**How the strain along a shortest lattice vector under uniaxial stress sets the minimum direct gap of BiSbTeSe2 (single layer)**

Calculations with RPBE, run in GPAW, are used to find the strain along a shortest lattice vector under uniaxial stress that brings the minimum direct gap of BiSbTeSe2 (single layer) to 1.22 eV, allowing 0.01 eV either way. Before any of these values were calculated, the structures were relaxed using PBEsol. Only certain settings are open to the calculations here, namely 0, +1, +2 and +4 %.

A first calculation at 0 % comes out at 1.26 eV. The search began at an extreme setting, and the result came out too high. That leaves settings on one side only. Trying +2 % next gives 1.17 eV.

The linear estimate from the two latest runs is about +0.9 %. Running at +1 %, the nearest possible setting, gives 1.22 eV. That is within the tolerance, so the search stops here.